**Finding the pressure that sets the lattice parameter a of ScAlBi2O6 (P4/mmm)**

At what pressure does the lattice parameter a of ScAlBi2O6 (P4/mmm) reach 3.969 Å, to within 0.002 Å? We answer this with calculations using PBE in VASP 6.6.1. Runs are available at 0, 2, 4 and 6 GPa only, so the answer must be sought among these settings.

We begin at 2 GPa and obtain 3.952 Å. It is known that pressure usually shortens the lattice parameters. With the present result too low, that points us towards 0 GPa, and the calculation there gives 3.968 Å. The value is now close enough to 3.969 Å, and no further runs are needed.